Determination of the thickness of a film with (001) faces that yields a prescribed electron affinity in MgSiO3 (C2/m)

The aim is an electron affinity of 3.35 eV for MgSiO3 (C2/m), with a tolerance of 0.01 eV. The required thickness of a film with (001) faces is located by a series of PBE calculations in the unnamed plane-wave code. The settings considered here are restricted to 5.6, 11.1, 16.7 and 22.2 Å.

Starting at 5.6 Å, the calculation gives 3.61 eV. The first calculation used the setting at one end of the range and gave a value above the target. The search was accordingly restricted to the remaining side, where 16.7 Å yielded 3.35 eV. This lies within the tolerance, and the search was concluded after two runs.